**The biaxial strain in the (001) plane at which Zn3Hg2Te5 (I-4m2) reaches a chosen volume per atom**

The task is to find the biaxial strain in the (001) plane at which Zn3Hg2Te5 (I-4m2) has a volume per atom of 31.11 Å³, to within 0.08 Å³. The volume per atom is calculated with Stillinger-Weber in LAMMPS 22 Jul 2025. Runs are possible at -3, -1.5, 0, +1.5 and +3 % and at no other setting.

A first run is made at 0 %, and it gives 30.41 Å³. It is known that stretching a crystal usually gives it more volume. Since the value so far is too low, this points the search toward +3 %, and that setting gives 31.15 Å³. The search is therefore complete after two runs, with the result within the tolerance. For exactly 31.11 Å³, interpolation between the runs gives a setting of about +2.84 %.